Among 12 films with (10-10) faces, we seek one whose surface energy equals 0.4 J/m² within 0.1 J/m², evaluating the candidates one after another with PET-OMAD-S in UPET. Earlier calculations provide the mean nearest-neighbour distance for every candidate, as summarised below.

| candidate | crystal structure | film | mean nearest-neighbour distance (Å) |
|---|---|---|---|
| Nb2SiN3(10-10) | P-3m1 | 7.4 Å | 1.91 |
| TiTaC2(10-10) | R-3m | 4.5 Å | 2.04 |
| ScInN2(10-10) | R-3m | 3.7 Å | 2.13 |
| TiWC2(10-10) | R-3m | 4.4 Å | 2.00 |
| Pb6SeS5(10-10) | P-3m1 | 7.4 Å | 2.72 |
| ZrHf2C3(10-10) | P-3m1 | 5.7 Å | 2.13 |
| Pd2Si(10-10) | P-62m | 16.8 Å | 2.43 |
| TaNb2C3(10-10) | P-3m1 | 10.9 Å | 2.12 |
| AuPd(10-10) | R-3m | 5.7 Å | 2.72 |
| NbN(10-10) | NiAs type | 7.7 Å | 2.14 |
| TaNbC2(10-10) | R-3m | 5.5 Å | 2.05 |
| AlP(10-10) | wurtzite | 10.0 Å | 2.32 |

Previous results for films with (10-10) faces suggest that their surface energy mostly falls as the mean nearest-neighbour distance rises, being lower where the mean nearest-neighbour distance is larger. This relation guided which candidates were tried. The search starts with TaNb2C3(10-10), for which the surface energy is 3.4 J/m². This is too high, so a crystal with a larger mean nearest-neighbour distance comes next: Pb6SeS5(10-10), whose mean nearest-neighbour distance is 2.72 Å. It gives 0.4 J/m². Its value matches the target of 0.4 J/m² within the tolerance, so this crystal is the one the search was looking for.